Calculations with PBEsol, done in GPAW, are used to find the biaxial strain in the (100) plane at which the volume per atom of NiPtIr2Si4 (Pm) comes to 13.38 Å³, within a tolerance of 0.02 Å³. For reference, the available settings are -3, -2, -1 and 0 %, and no others.

The search starts at -2 %, with a result of 13.53 Å³. It is known that stretching a crystal usually gives it more volume. With the current value too high, the next setting to try is -3 %, which yields 13.38 Å³. The result meets the target within the tolerance, which ends the search after two runs.